We search 13 crystals that contain hafnium for a maximum zone-centre phonon frequency without LO shift of 356 cm⁻¹, allowing 20 cm⁻¹. One candidate at a time is calculated with PET-OMAD-S in UPET.

The bulk modulus of every candidate is already known from earlier calculations. The table lists these values.

| candidate | bulk modulus (GPa) |
|---|---|
| Hf2Si2PBr (P4mm) | 120 |
| HfW2Si6 (C222) | 186 |
| HfW3Si8 (Cmmm) | 192 |
| HfCuAgHgS4 (I-4) | 69 |
| Hf2MoN3 (P-3m1) | 272 |
| HfSi2SnO8 (Cmmm) | 244 |
| HfV3Si8 (Amm2) | 151 |
| Hf2TiC3 (P-3m1) | 230 |
| Hf3Ti4N7 (C2/m) | 260 |
| Hf3Nb2N5 (C2/m) | 253 |
| BaHfPt2 (Amm2) | 67 |
| Hf2NbCN2 (I4mm) | 261 |
| Hf2Ta3V3C8 (Pm) | 266 |

Among crystals that contain hafnium, a higher bulk modulus mostly goes with a higher maximum zone-centre phonon frequency without LO shift, as earlier results show. The search uses this to pick candidates.

First comes HfW3Si8, whose maximum zone-centre phonon frequency without LO shift is 395 cm⁻¹. Above the target: the next choice is HfW2Si6, with a lower bulk modulus of 186 GPa, giving 412 cm⁻¹. The rule of thumb fails for HfW2Si6, whose result moved away from the target. The bulk modulus is therefore not the only thing that counts. Since the value exceeds the target, the next candidate was chosen with a lower bulk modulus. This is HfV3Si8, at 151 GPa, and the result was 492 cm⁻¹. The result for HfV3Si8 moved away from the target, against the rule of thumb. So the bulk modulus is not all that counts, and the search goes on. Since the value lies above the target, I choose a crystal with a lower bulk modulus. This is Hf2Si2PBr (120 GPa), which gives 345 cm⁻¹. The match is within the tolerance, so the search over crystals is complete.